# Setting the refractive index of Li2Se (antifluorite) through control of share of Se replaced by S

Calculations with PBE in VASP serve to establish the share of Se replaced by S at which Li2Se (antifluorite) attains a refractive index of 1.96, within 0.01. The available runs are restricted to the settings 0, 25, 50, 75 and 100 %.

The search starts at 0 %, where the result is 2.08. Because the initial run was made at the extreme setting and its value was too high, the search could continue in one direction only. At 25 % the value is 2.05. Drawing a straight line through the two most recent results gives about 100 % for the target. The run at 100 %, the nearest available setting, gives 1.96. The value is within the tolerance of the target, so the search stops here, after three runs in total.